The question is at which pressure the minimum optical phonon frequency of Al2GaSb2As (Imm2) reaches 51 cm⁻¹, within 1 cm⁻¹. I answered it with calculations using PET-OMat-S in UPET. The available runs are at 0, 1.5, 3, 4.5 and 6 GPa, and computing at any other setting was not possible.

First try: 0 GPa, which gives 64 cm⁻¹.
With the first run at the end of the range already too high, the search could only move one way. Running 1.5 GPa gave 61 cm⁻¹.
A straight line through the last two runs reaches the target at about 6.5 GPa. The nearest available setting is 6 GPa, which gives 51 cm⁻¹.
That matches 51 cm⁻¹ within tolerance, so the search is done.